# Finding a target maximum zone-centre phonon frequency without LO shift among crystals of the CsCl type

Which of 9 crystals of the CsCl type has a maximum zone-centre phonon frequency without LO shift of 110 cm⁻¹, within 6 cm⁻¹? The maximum zone-centre phonon frequency without LO shift is calculated for one candidate at a time with PET-MAD-S 1.6 in UPET.

Each candidate is listed below with its mean atomic mass, which is already known.

```
candidate	mean atomic mass (u)
YRh	95.91
GaNi	64.21
MgAu	110.64
AlRh	64.95
ZnAu	131.18
LuAg	141.42
AlCu	45.26
TiV	49.40
LaZn	102.14
```

Earlier results for crystals of the CsCl type show that a higher mean atomic mass mostly goes with a lower maximum zone-centre phonon frequency without LO shift. This guides the choice of candidates. Starting with AlCu gives 259 cm⁻¹. Above the target. The search turns to ZnAu, whose mean atomic mass is 131.18 u, a higher value. Its result is 132 cm⁻¹. Too high. LuAg is chosen next for its higher mean atomic mass of 141.42 u. The result is 112 cm⁻¹. This crystal is the match. The search took three runs.